**Selecting from crystals that contain aluminium by transverse speed of sound**

Sought here is a crystal among 14 crystals that contain aluminium with a transverse speed of sound of 4.108 km/s, within 0.100 km/s. Values come from PW91 in VASP 6.6.1, one candidate at a time. Each candidate's volume per atom, known from earlier calculations, is shown in the table.

| candidate | structure | volume per atom (Å³) |
|---|---|---|
| AlAs | zinc blende | 23.52 |
| AlGa2Sb3 | I-4m2 | 30.06 |
| AlN | P6_3/mmc | 9.94 |
| Nb6AlIr | Pm-3 | 17.55 |
| AlAs | wurtzite | 23.52 |
| AlN | wurtzite | 10.62 |
| AlNi | CsCl type | 12.09 |
| AlB2As3 | I-4m2 | 16.91 |
| AlN | zinc blende | 10.65 |
| AlRu | CsCl type | 13.59 |
| AlCo | CsCl type | 11.58 |
| AlB2N3 | I-4m2 | 7.39 |
| AlGa2As3 | I-4m2 | 23.65 |
| AlN | NiAs type | 8.61 |

For crystals that contain aluminium, a larger volume per atom has mostly gone with a lower transverse speed of sound in earlier results. The choice is guided by that.

First up: AlAs (zinc blende), with a transverse speed of sound of 3.337 km/s. Since the result falls short of the target, Nb6AlIr follows, with a smaller volume per atom of 17.55 Å³, and yields 3.080 km/s. The result for Nb6AlIr moved away from the target, against the rule of thumb, so volume per atom is not all that counts. The search goes on. With the value too low, AlRu is tried next for its smaller volume per atom of 13.59 Å³. Result: 3.661 km/s. Linear estimate: a volume per atom near 10.54 Å³. The closest remaining candidate is AlN (wurtzite) at 10.62 Å³, which yields 6.183 km/s. From the last two results, a straight line points to a volume per atom near 13.06 Å³. Running AlNi, at 12.09 Å³, gives 3.468 km/s. Drawing a straight line through the last two points suggests a volume per atom of roughly 11.74 Å³, so AlCo (11.58 Å³) is next. It gives 4.187 km/s. That matches the target of 4.108 km/s, so this is the crystal the search was looking for. Total: six runs.